# Tuning the volume per atom of Ge (diamond) by biaxial strain in the (001) plane

The question addressed here is what biaxial strain in the (001) plane gives Ge (diamond) a volume per atom of 24.48 Å³, allowing a deviation of 0.03 Å³. It is answered by calculations with PBE in VASP. Runs can be carried out at -1, -0.5, 0, +0.5 and +1 % and at no other settings.

The value obtained at -1 %, the starting point, is 23.86 Å³.

So far the value is too low. It is known that stretching a crystal usually gives it more volume. The search therefore continues with -0.5 %, and the result is 24.01 Å³.

A straight line through the last two runs reaches the target at about +1.07 %. The nearest available setting, +1 %, gives 24.47 Å³.

This result is close enough to the target, within the stated tolerance, and the search ends at this point.